Target: a strain normal to the plane of 0.65 % for TiTaAl6 (Cmmm), within 0.10 %. Setting varied: biaxial strain in the (010) plane. Method: r2SCAN in VASP 6.6.1. Keep in mind that the calculations are available at -3, -1.5, +1.5 and +3 % and at no other settings.

Run 1 is at -3 % and yields 1.16 %. The current value is too high, and a crystal that is stretched in a plane usually gets thinner across it. This points to -1.5 % as the next setting. The run gives 0.59 %. That meets the target within the tolerance, which ends the search after two runs. Exactly 0.65 % corresponds, by interpolation between the runs, to about -1.66 %.